**Exercise: finding a wanted effective electron mass among crystals of space group I4mm**

We are given 9 crystals of space group I4mm. We look for one whose effective electron mass equals 0.462 mₑ to within 0.020 mₑ. Each candidate is calculated separately with r2SCAN+rVV10 in VASP 6.6.1.

For each candidate, the band gap is known from earlier work. We list them here.

| candidate | band gap (eV) |
|---|---|
| HfWO5 | 1.946 |
| Mg5CdPb6O12 | 1.565 |
| YScGaN3 | 1.032 |
| SnPb3O4 | 0.964 |
| WSnO5 | 2.568 |
| MgCdPb2O4 | 0.562 |
| Sr3PbO4 | 2.591 |
| SrPb3O4 | 2.162 |
| ZrWO5 | 1.819 |

Among crystals of space group I4mm, a larger band gap mostly goes with a larger effective electron mass. This is known from earlier results. It helps us choose the next candidate.

The first candidate is YScGaN3. Its effective electron mass comes out as 0.208 mₑ. That value is too low. A larger band gap should help, so we try Mg5CdPb6O12 (1.565 eV). The result is 0.425 mₑ. A straight line through the last two results puts the target at a band gap of about 1.656 eV. Of the remaining crystals, ZrWO5 comes nearest, with 1.819 eV. It gives 0.467 mₑ. The tolerance is met. We have found the crystal after three runs.